The question is which of 13 crystals that contain manganese has a shear modulus of 27.34 GPa, within 3.00 GPa. We calculate the shear modulus one candidate at a time, with MACE-MPA-0 in MACE. The following table lists the volume per atom for each candidate, taken from earlier calculations.

```
candidate           volume per atom (Å³)
MnFePdPt (Cmmm)                    14.55
Mn2FeGe (F-43m)                    11.84
ScMnBC (P4mm)                      10.95
MnAl9HgMo (P-6m2)                  17.09
VMnSi4 (C2/m)                      12.04
Mn2GaCo4Sn (R-3m)                  12.66
Mn2CdSe2S (Imm2)                   26.38
Mn6AlAuC2 (P4/mmm)                 11.91
NbVMn (Imma)                       14.41
V2MnFe (P4/mmm)                    11.78
Mg2Mn4SeS5 (P3m1)                  23.47
Mn2AlGaIn2 (P4mm)                  18.04
MnNi6Pd5 (P4/mmm)                  13.09
```

For crystals that contain manganese, earlier results suggest that where the volume per atom is larger, the shear modulus is mostly lower. That points us toward the next candidate. Our first choice is ScMnBC. The result is 48.24 GPa. That is too high, so we turn to a crystal with a larger volume per atom: NbVMn, whose volume per atom is 14.41 Å³. It gives 79.77 GPa. The result for NbVMn went against the rule of thumb, away from the target. This shows the volume per atom is not the whole story, and the search continues. We are above the target, so we move to a larger volume per atom and take Mg2Mn4SeS5 (23.47 Å³). The result is 14.66 GPa. The value falls short, so we go to Mn2AlGaIn2, whose volume per atom of 18.04 Å³ is smaller. We obtain 26.41 GPa. Mn2AlGaIn2 meets the target with 26.41 GPa, after four runs.